## Search for a target band gap among crystals that contain tin

This section searches 9 crystals that contain tin for a band gap of 3.7 eV, with a tolerance of 0.2 eV. The band gap of each candidate is computed in turn with GPAW 26.7.0 at the r2SCAN level. Before the calculations, the structures were relaxed using PBE.

Each candidate is listed below with its known mean atomic mass.

| candidate | structure | mean atomic mass (u) |
|---|---|---|
| Sr2HfSnO6 | C2/m | 56.84 |
| Si2Ge3SnN8 | Pm | 36.06 |
| Ge2Sn3C | P3m1 | 85.57 |
| CaSc2SnO6 | R3 | 34.47 |
| Ta6SnSb | Pm-3 | 165.77 |
| Ba2ZrSnO6 | P4/mmm | 58.06 |
| Au6SnSb | Pmm2 | 177.79 |
| HfGe2SnO8 | C222 | 47.54 |
| AgSn3 | P-6m2 | 116.00 |

Among crystals that contain tin, a higher mean atomic mass has mostly gone together with a smaller band gap in earlier results, and the choice was made accordingly. The first calculation is for Au6SnSb and gives 0.0 eV. The value is below the target, and Ge2Sn3C, with a lower mean atomic mass of 85.57 u, is tried next. It gives 0.0 eV. The value is under the target. Next is CaSc2SnO6, whose mean atomic mass is lower, at 34.47 u. The result is 4.0 eV. A straight line through the last two results puts the target at a mean atomic mass of about 38.30 u. Of the crystals left, Si2Ge3SnN8 comes nearest, at 36.06 u, and gives 2.5 eV. Based on the results and the rule used to guide the search, the crystal sought should have a mean atomic mass between 34.47 u and 36.06 u. None of the remaining candidates falls within these limits, so the search was stopped. The nearest value came from CaSc2SnO6 (4.0 eV).